The question addressed here is at which strain along [11-20] under uniaxial stress the volume per atom of SnSe2 (CdI2 type) reaches 26.97 Å³, within 0.01 Å³. It is answered by PBE+D3 calculations in CP2K 2026.2. The available runs are restricted to 0, +0.5, +1 and +1.5 %, and no intermediate settings can be computed.

At +0.5 %, the first calculation yields 26.93 Å³.
The current value is too low. It is known that stretching a crystal usually gives it more volume. The search therefore moves to +1.5 %, which yields 27.00 Å³.
From a linear estimate based on the last two runs, the target lies at about +1.07 %. The next run is therefore made at +1 %, the nearest available setting, and gives 26.97 Å³.
With this result inside the tolerance, the search ends.